Goal: find which of 14 crystals that contain boron has a band gap of 3.534 eV, within 0.050 eV. We calculate the band gap one candidate at a time with LDA in PySCF 2.15.1. The structures used here were relaxed with PBEsol first. For guidance, the mean atomic mass of each candidate, already known:

```
candidate  structure  mean atomic mass (u)
B2PN            P3m1                 16.65
InBSbAs         P3m1                 80.58
GdRh3B         Pm-3m                 95.36
Ga3BP4         P-43m                 42.98
AlB3N4         P-43m                 14.43
B2SbP          P-4m2                 43.59
InBAsP          P3m1                 57.88
B3Sb2P          P3m1                 51.15
Ga3BSb4         P3m1                 88.38
CeB6           Pm-3m                 29.28
LaB6           Pm-3m                 29.11
Al2B2AsP3       Amm2                 30.43
BP          wurtzite                 20.89
GaB3P4         P-43m                 28.26
```

Among crystals that contain boron, a higher mean atomic mass mostly goes with a smaller band gap in earlier results. We use that to guide the choice.

First candidate: GaB3P4, with a band gap of 0.425 eV.

Too low, so we chose AlB3N4, with a lower mean atomic mass of 14.43 u. It gives 3.519 eV.

So this crystal is the one the search was after. Done after two runs.